### Workflow record: minimum direct gap of Sc4Al3N7 (Immm) controlled by biaxial strain in the (001) plane

The aim was to find the biaxial strain in the (001) plane at which the minimum direct gap of Sc4Al3N7 (Immm) reached 0.901 eV, within 0.030 eV. Calculations with PBEsol in VASP were used to answer this. The workflow allowed runs at -2.4, -1.2, 0, +1.2 and +2.4 % and at no other settings.

Starting at 0 %, the calculated value was 0.681 eV. The value was below the target. Since one run gave no direction, a second run followed at −2.4 %, giving 0.358 eV.

The last two runs, joined by a straight line, pointed to about +1.6 %. At +1.2 %, the closest available setting, the result was 0.801 eV. From the last two runs, a linear estimate placed the target near +2.0 %. The nearest available setting, +2.4 %, gave 0.882 eV. The target was reached at +2.4 %, with 0.882 eV, after four runs.